## Which pressure brings the volume per atom of LuAuSn (P6_3mc) to a set value?

For LuAuSn (P6_3mc), find the pressure that gives a volume per atom of 21.6 Å³, to within 0.1 Å³. You compute each setting with PBEsol in VASP. Only the settings 0, 1.5, 3, 4.5 and 6 GPa are available for runs.

A first calculation at 0 GPa gives 22.0 Å³.

So far the result is too high. We know that pressure lowers the volume per atom. This tells us which side to search, and the next run uses 3 GPa, which gives 21.3 Å³.

Drawing a straight line through the last two results puts the target near 1.7 GPa. The run at 1.5 GPa, the nearest setting, gives 21.7 Å³.

At 1.5 GPa the result, 21.7 Å³, lies within the tolerance. This takes three runs in total.